Search over strain along [0001] under uniaxial stress for HfTi3WC5 (R3m). Target density: 8.915 g/cm³ ± 0.006 g/cm³. Method PET-OMAD-S, program UPET. The grid of settings is fixed at 0, +1, +2 and +3 %, so every run has to use one of these.

The first calculation, at 0 %, returns 9.042 g/cm³. As stretching a crystal usually lowers its density, a value that is too high calls for a step toward +1 %. That run gives 9.001 g/cm³. A straight line through the last two runs reaches the target near +3.1 %. Nearest available setting +3 % gives 8.916 g/cm³. This is within tolerance of the target, so the search ends.